The aim is to find the strain along [11-20] under uniaxial stress at which the transverse strain of Si7C (P3m1) reaches -0.386 %, within 0.040 %. This is determined by calculations with PBE in GPAW. Calculations are available only at the following settings: -1.6, -0.8, +0.8 and +1.6 %.

The first run, at -1.6 %, gives 0.359 %. It is known that a crystal that is stretched in one direction usually shrinks across it. As the value was too high, the search moved to -0.8 %, and the result was 0.180 %.

From a straight line through the two latest runs, the target lies at about +1.73 %. The nearest setting available is +1.6 %. It gives -0.360 %. The deviation from the target is within the tolerance. The search therefore ends.

The table below lists all runs described above, in the order in which they were made.

```
strain (%)  transverse strain (%)
-1.6                        0.359
-0.8                        0.180
1.6                        -0.360
```